We look for the pressure that brings the lattice parameter a of Cs2NaInI6 (P4/mmm) to 5.8991 Å, with a tolerance of 0.0070 Å. Each run uses PBEsol in VASP 6.6.1. Only the settings 0, 0.5, 1 and 1.5 GPa are available for runs.

A first calculation at 0.5 GPa gives 5.9512 Å. The current value is too high. From physics we know that pressure usually shortens the lattice parameters, so 1.5 GPa is the sensible next choice. It yields 5.8600 Å. From a linear estimate, the target lies at about 1.07 GPa. You run the nearest setting, 1 GPa, which gives 5.9028 Å. This lies within the tolerance, so the search stops.